## Finding a crystal with a set band gap among crystals of four elements

The target is a band gap of 0.83 eV, within 0.03 eV. The candidates are 10 crystals of four elements. Each run uses r2SCAN+D3(BJ) in the unnamed code on one candidate.

The mean nearest-neighbour distance of each candidate is known from earlier calculations. The table lists these values.

| candidate | structure | mean nearest-neighbour distance (Å) |
|---|---|---|
| AlGaAg2O4 | P-3m1 | 1.99 |
| ZrSn2Se2S4 | C2/m | 2.60 |
| Sc4TeSeC2 | R3m | 2.27 |
| ZrTiSe3S3 | Pm | 2.39 |
| Bi3SbTe2Se4 | Cm | 2.92 |
| Ga2Tl2Se3S | P3m1 | 2.55 |
| Zn5CdTe5Se | P3m1 | 2.60 |
| GaInAg2Se4 | I-4 | 2.49 |
| SnH9C3Br | P2_1/m | 1.27 |
| Al3GaIn4Se12 | R3 | 2.55 |

For crystals of four elements, earlier results link mean nearest-neighbour distance and band gap. A higher value of one mostly comes with a lower value of the other. The choice of candidates follows this.

1. The search starts with Al3GaIn4Se12. The result is 0.58 eV.
2. Too low a value calls for a smaller mean nearest-neighbour distance. The next candidate is GaInAg2Se4, at 2.49 Å. The result is 0.65 eV.
3. The result is too low. So the search turns to a smaller mean nearest-neighbour distance. The choice is Sc4TeSeC2, at 2.27 Å. Its result is 0.70 eV.
4. This result is too low. A crystal with a smaller mean nearest-neighbour distance is therefore next. This is AlGaAg2O4, with a mean nearest-neighbour distance of 1.99 Å. It gives 1.34 eV.

The mean nearest-neighbour distance of the wanted crystal is expected between 1.99 Å and 2.27 Å. This follows from the results so far and the rule used in the search. No untried candidate falls between these values. The search closes after four runs. The nearest result is that of Sc4TeSeC2, at 0.70 eV.